Using r2SCAN in VASP 6.6.1, we calculate the minimum direct gap of 13 crystals that contain zirconium one by one until a value of 0.81 eV, within 0.10 eV, is found. Prior to these calculations, the structures were relaxed with PBE+D3(BJ).

For each candidate, the mean atomic mass is available in advance, as listed below.

\begin{tabular}{lrr}
\hline
candidate & structure & mean atomic mass (u) \\
\hline
Zr2BrN2Cl & R3m & 54.3 \\
ZrSe2 & CdI2 type & 83.1 \\
ZrMoTeO8 & P3m1 & 40.3 \\
ZrTiN2Cl2 & P2/m & 39.7 \\
ZrHfSe4 & C2/m & 97.6 \\
ZrP2H2O6 & P-3m1 & 22.8 \\
ZrHfTeO3 & Pmm2 & 74.2 \\
ZrPtSe4 & P2/c & 100.4 \\
ZrHf2SnS8 & P2/m & 68.6 \\
Zr4HfSe5S5 & P3m1 & 73.2 \\
ZrSnSeS3 & P3m1 & 64.2 \\
ZrNCl & R-3m & 46.9 \\
ZrPtSe2S2 & P2/m & 84.7 \\
\hline
\end{tabular}

Earlier results for crystals that contain zirconium link a higher mean atomic mass to a smaller minimum direct gap in most cases, and the candidates are chosen accordingly.

The first candidate is Zr4HfSe5S5, with a calculated minimum direct gap of 0.99 eV. Since the result exceeds the target, the next candidate has a higher mean atomic mass. This is ZrHfTeO3 (74.2 u), which gives 1.38 eV. The value for ZrHfTeO3 lies further from the target than expected from the mean atomic mass. This shows that the mean atomic mass is not all that counts. The search proceeds. To lower the result, we select ZrPtSe2S2, with a higher mean atomic mass of 84.7 u. Its value is 0.76 eV. With a result matching 0.81 eV, this crystal is the one sought, identified after three runs.